For Si3N4 (I-43d), we look for the share of Si replaced by Ge that gives a density of 5.651 g/cm³ (within 0.100 g/cm³). Calculations with PBEsol in GPAW will tell us. Runs are possible at 0, 16.7, 66.7, 83.3 and 100 %, and at no other setting.

We begin with a run at 16.7 %. It returns 3.868 g/cm³. The result lies below the target. One run gives no direction, so we test 83.3 %. That gives 5.365 g/cm³.

Fit a straight line to the last two points. The target falls at roughly 96 %. So we run at 100 %, the nearest setting. We get 5.691 g/cm³. That meets the tolerance. No further runs are needed.